This search finds the biaxial strain in the (0001) plane that gives YAgSn (P6_3mc) a density of 7.15 g/cm³, within 0.01 g/cm³. Each run is a SevenNet-0 calculation in SevenNet. Calculations are available only at 0, +1.2, +2.4 and +3.6 %.

The first run, at 0 %, gives 7.23 g/cm³. So far the result is too high. Because stretching a crystal usually lowers its density, the search moves to +1.2 %. The result there is 7.15 g/cm³. That result meets the target of 7.15 g/cm³ within the tolerance. The search stops after two runs.